## Finding the pressure that gives BaPbNCl (Pmm2) a set change in volume per atom

At which pressure does the change in volume per atom of BaPbNCl (Pmm2) come to -9.46 %, within 0.40 %? We find out with r2SCAN in the unnamed code. Our data set gives results at 1.5, 3, 4.5 and 6 GPa only.

The search starts at 3 GPa, with a result of -7.01 %.

The value is too high. One run does not show which way to go, so we try 6 GPa. It gives -12.05 %.

The linear estimate from the last two runs is about 4.5 GPa. The nearest setting we can use is 4.5 GPa. The result is -9.70 %.

This is close enough. We end the search here.